### Screening crystals that contain gold for a target density

The task is to find, among 11 crystals that contain gold, one with a density of 10.1 g/cm³, within 0.3 g/cm³. Candidates are calculated one after another with r2SCAN in the unnamed plane-wave code.

For all candidates, the mean atomic mass is known in advance:

<table>
<tr><th>candidate</th><th>mean atomic mass (u)</th></tr>
<tr><td>Ni3AuSn2 (P6/mmm)</td><td>101.7</td></tr>
<tr><td>InCuAu2 (P-6m2)</td><td>143.1</td></tr>
<tr><td>AuSn2 (fluorite)</td><td>144.8</td></tr>
<tr><td>Ag2Au3Sn (C2/m)</td><td>154.2</td></tr>
<tr><td>Sc2Nb2AgAu (Cm)</td><td>96.8</td></tr>
<tr><td>Au2PdPt (P-6m2)</td><td>173.9</td></tr>
<tr><td>LuAu2 (cubic Laves)</td><td>189.6</td></tr>
<tr><td>ZnAu2SnS4 (I-42m)</td><td>88.3</td></tr>
<tr><td>LaAl7Au3 (R-3c)</td><td>83.5</td></tr>
<tr><td>Al2CoAu (Heusler)</td><td>77.5</td></tr>
<tr><td>Ag3Au (P6_3/mmc)</td><td>130.1</td></tr>
</table>

Among crystals that contain gold, a higher mean atomic mass has mostly gone with a higher density in earlier results. This guides which candidate to try next.

Starting with Au2PdPt, we obtain 17.7 g/cm³. The result is too high. Going to a lower mean atomic mass leads us to ZnAu2SnS4 (mean atomic mass 88.3 u), with a result of 6.5 g/cm³. This is too low, so we move to a crystal with a higher mean atomic mass: Ag3Au, with 130.1 u. It gives 12.4 g/cm³. A linear estimate from the last two results places the target near a mean atomic mass of 113.8 u. The nearest remaining candidate is Ni3AuSn2 (101.7 u), which yields 10.2 g/cm³. This crystal meets the target within the tolerance, and no further candidates need to be checked.